The question for ScNi (CsCl type) is at which share of Ni replaced by Pt its volume per atom reaches 16.8 Å³, within 0.1 Å³. We answer it with LDA calculations in Quantum ESPRESSO 7.5. We cannot choose the setting freely, because runs are possible only at 0, 33.3, 66.7 and 100 %.

A first calculation at 33.3 % yields 15.4 Å³.
The result is too low, but from one point we cannot yet see the direction. A second run at 0 % gives 14.6 Å³.
From a straight line through the two latest points, the target should lie near 92 %. The closest setting available, 100 %, yields 16.8 Å³.
This agrees with the target within the tolerance, which concludes the search.